To find at which biaxial strain in the (100) plane the minimum direct gap of ScAlGa2O6 (P1) comes to 3.12 eV, within 0.01 eV, we ran calculations with PBEsol in VASP 6.6.1. Only the settings 0, +0.5, +1 and +1.5 % can be used for the calculations.

Starting at 0 %, the calculation gives 3.23 eV. The starting setting sat at the edge of what is available, and the value it produced is too high. That leaves only settings on one side. Running +1 % next gives 3.15 eV. Drawing a straight line through the last two results gives about +1.37 % for the target. The closest setting that can be run is +1.5 %. It gives 3.12 eV. This meets the tolerance, and no further runs are needed.